### Volume per atom of Si3GeO8 (C2/m) as a function of biaxial strain in the (100) plane

The question is at which biaxial strain in the (100) plane the volume per atom of Si3GeO8 (C2/m) comes to 8.663 Å³ to within 0.010 Å³. It is answered by calculations with rigid-ion Morse in LAMMPS 22 Jul 2025. The protocol allows calculations at -1, -0.5, 0, +0.5 and +1 % and at no intermediate or further settings.

First setting: +1 %. Result: 8.712 Å³. At this stage the result is too high, and stretching a crystal usually gives it more volume. Setting 0 % is therefore run next. It gives 8.610 Å³. A straight line through the last two runs reaches the target at about +0.52 %. The nearest available setting is +0.5 %, which gives 8.661 Å³. This is within the tolerance, and the search ends.